The question is which of these 12 crystals of four elements has an effective hole mass of 1.23 mₑ, within 0.07 mₑ. The effective hole mass is calculated with PBE in SIESTA, one candidate at a time. These runs start from structures that had already been relaxed with r2SCAN.

Here is the minimum direct gap of each candidate, taken from earlier calculations:

| candidate | minimum direct gap (eV) |
|---|---|
| KScHf2O6 (P4/mmm) | 2.1 |
| Mg3Zn3SeS5 (P3m1) | 2.1 |
| Hf3SnPb2O9 (P-3m1) | 2.2 |
| AgHgAsS3 (Cc) | 1.4 |
| Zr3SnPb2O9 (P-3m1) | 2.2 |
| YAl2BiO6 (P-3m1) | 2.5 |
| ScAl2BiO6 (P-3m1) | 2.6 |
| CsScHf2O6 (Amm2) | 3.7 |
| Ti3SnPb2O9 (P-3m1) | 1.4 |
| La2Ag2Si3O10 (I4/mmm) | 1.5 |
| Cd2HgSeS2 (Cm) | 0.5 |
| Cs2ZnPbBr6 (P4/mmm) | 2.0 |

Among crystals of four elements, a larger minimum direct gap has mostly gone with a larger effective hole mass in earlier results, so the next candidate is chosen accordingly.

I started with Zr3SnPb2O9 and got an effective hole mass of 0.50 mₑ. The result is below the target, so I moved to a crystal with a larger minimum direct gap, namely ScAl2BiO6 at 2.6 eV. It gives 1.26 mₑ. The value is acceptably close to 1.23 mₑ, which makes this crystal the answer.